The target is a mean nearest-neighbour distance of 2.445 Å for TaCo6W (P-6m2), to within 0.002 Å. The setting varied is biaxial strain in the (0001) plane, and each run uses LDA in VASP 6.6.1. The data cover the settings -0.75, 0, +0.75 and +1.5 % and no others.

A first calculation at -0.75 % returns 2.417 Å. It is known that stretching a crystal usually moves its atoms apart. With the current value too low, the next run uses +0.75 % and yields 2.446 Å.

Here the result is close enough to 2.445 Å to fall within the tolerance, which ends the search. Interpolation between the runs places an exact 2.445 Å at roughly +0.698 %.